A search over share of Mg replaced by Cd for a chosen lattice parameter b of Mg2ZnO3 (C2/m)

This search concerned the share of Mg replaced by Cd needed for Mg2ZnO3 (C2/m) to reach a lattice parameter b of 4.24 Å, within 0.02 Å. The lattice parameter b was calculated with PBEsol, using VASP. Runs could be performed only at 0, 25, 50, 75 and 100 %.

At 25 %, the first run gave 4.36 Å. The value lay above the target, but one run did not indicate the direction of change. A second run at 0 % gave 4.23 Å. Since this fell within the tolerance, the search stopped after two runs.